For Cu2ZnSnSe4 (I-4), I look for the biaxial strain in the (100) plane at which the volume per atom comes to 23.58 Å³, within 0.02 Å³, using HSE06 in VASP. The available runs cover -0.5, 0, +0.5 and +1 %, with nothing in between.

At 0 %, the first run comes out at 23.45 Å³. So far the value comes out too low. I choose +0.5 % next because stretching a crystal usually gives it more volume, and it gives 23.54 Å³. The value moves toward the target without reaching it, so I go on to +1 % and get 23.63 Å³. Although 23.58 Å³ falls between the results for the neighbouring settings +0.5 % and +1 %, neither of them comes within the tolerance, so the search ends without a match. Of the two, +0.5 % comes closest with 23.54 Å³, and interpolating linearly between them puts the target near +0.72 %.